The aim is to find, among 13 crystals of space group Im-3, one with a formation energy of −2.02 eV/atom, within 0.05 eV/atom. Candidates are calculated one by one with PBE+U in VASP 6.6.1. Each candidate's mean atomic mass, known beforehand, is given below.

| candidate | mean atomic mass (u) |
|---|---|
| Mn3Co4AgO12 | 35.0 |
| Eu12Rh6Pb | 139.4 |
| NaMn3Cr4O12 | 29.4 |
| SrCo3Ir4O12 | 61.3 |
| BaCo3Ir4O12 | 63.7 |
| SrMn7O12 | 33.2 |
| TmAl4Ni3O12 | 32.2 |
| Mn4CdNi3O12 | 35.0 |
| ErMn3Ni4O12 | 37.9 |
| Cr7CdO12 | 33.4 |
| YAl4Ni3O12 | 28.2 |
| CaCo3Ir4O12 | 58.9 |
| MgCo3Sn4O12 | 43.4 |

The choice is guided by earlier results for crystals of space group Im-3: where the mean atomic mass is higher, the formation energy is mostly higher as well.

Starting with ErMn3Ni4O12 gives −1.72 eV/atom. Too high. Next comes YAl4Ni3O12, with a lower mean atomic mass of 28.2 u. Result: −2.55 eV/atom. The last result is too low. A higher mean atomic mass points to Mn3Co4AgO12 (35.0 u), which gives −1.35 eV/atom. The last two results, joined by a straight line, reach the target at a mean atomic mass of about 31.2 u. Of those left, TmAl4Ni3O12 (32.2 u) is closest. It gives −2.56 eV/atom. Below the target. Cr7CdO12 has a higher mean atomic mass, 33.4 u, and gives −2.04 eV/atom. This is the crystal that was looked for, so the search ends.